### Searching crystals that contain gallium for a target minimum direct gap

Among 16 crystals that contain gallium, you look for a minimum direct gap of 0.76 eV, with a tolerance of 0.10 eV. The calculations run one by one in VASP 6.6.1 with SCAN. You start from structures that were already relaxed with PBEsol. The table below lists the mean atomic mass of every candidate, which is already known.

```
candidate           mean atomic mass (u)
AlGa3As2P2 (Cm)                       56
InGaZnO4 (R3m)                        45
ScGaCu2O4 (P312)                      38
NbGaPb2O6 (P4/mmm)                    67
Ga3AlN4 (Cm)                          37
AlGa6As4P3 (R3m)                      60
BaHfGa2O6 (I-42m)                     55
Sc2AlGaO6 (R3)                        28
GaIn4AsP4 (Cm)                        73
Al3Ga2BN6 (P31m)                      26
GaN (wurtzite)                        42
Ti2GaTlS6 (Pmm2)                      56
AlGaAsP (Pmc2_1)                      51
Ga4SbAs3 (P-43m)                      78
AlGa3In2N6 (Cm)                       46
Sc2Al3GaN6 (Cm)                       27
```

For crystals that contain gallium, previous calculations show that mean atomic mass and minimum direct gap mostly move in opposite directions. A higher mean atomic mass thus points to a smaller minimum direct gap, and we choose accordingly. The first candidate is AlGaAsP, and its minimum direct gap comes out as 1.58 eV. That is too high, so the next candidate has a higher mean atomic mass: AlGa6As4P3, with 60 u. It gives 1.24 eV. A linear estimate from the last two results points to a mean atomic mass near 73 u. The closest remaining candidate is GaIn4AsP4 (73 u), which yields 0.80 eV. That matches the target of 0.76 eV, and the search ends after three runs.